Volume per atom of ZrHfTi2N4 (R3m) as a function of biaxial strain in the (0001) plane

At what biaxial strain in the (0001) plane does the volume per atom of ZrHfTi2N4 (R3m) reach 10.782 Å³, within 0.020 Å³? Calculations with PET-OMAD-S in UPET 0.3.1 answer this. For this search, the available settings are 0, +1, +2 and +3 %. Values in between cannot be calculated.

First try: +2 %. This gives 10.669 Å³. Our value is too low. Because stretching a crystal usually gives it more volume, the search moves toward +3 %. That run gives 10.781 Å³. It meets the tolerance. In total the search took two runs.